A volume per atom of 12.184 Å³, within 0.030 Å³, is targeted for Ca3LiMgB3N6 (R-3m) by varying the biaxial strain in the (0001) plane. All runs were made in the unnamed plane-wave code with r2SCAN. Runs can only be performed at the following settings: 0, +1.2, +2.4 and +3.6 %.

The first run, at 0 %, gives 11.985 Å³. The value so far is too low. Since stretching a crystal usually gives it more volume, the next run uses +2.4 %, which gives 12.394 Å³.

From a straight line through the two most recent results, the target should be met near +1.2 %. The run was made at +1.2 %, the nearest possible setting, giving 12.187 Å³. The target of 12.184 Å³ is thus met within tolerance, and the search stops here.